For InPdSn2 (P-3m1), the aim is to find the biaxial strain in the (10-10) plane at which the in-plane stress comes to 0.69 GPa within 0.10 GPa. Calculations with PET-OMat-S, carried out in UPET 0.3.1, settle the matter. Runs are possible at no settings other than -2.4, -1.2, +1.2 and +2.4 %, so the question can be answered only to within the spacing of this set.

Starting at -1.2 %, one obtains -0.76 GPa. It is known that more stretching needs more tensile stress. With the current value too low, this fixes the side on which the search must continue, and the run with +2.4 % returned 1.40 GPa. A straight line through the last two runs reaches the target at about +1.2 %. The nearest available setting is +1.2 %, which gives 0.70 GPa. The value is within the tolerance, so the search stops at this point.

For reference, the table below lists every run discussed so far, arranged in the sequence in which each was made.

| strain (%) | in-plane stress (GPa) |
|---|---|
| -1.2 | -0.76 |
| 2.4 | 1.40 |
| 1.2 | 0.70 |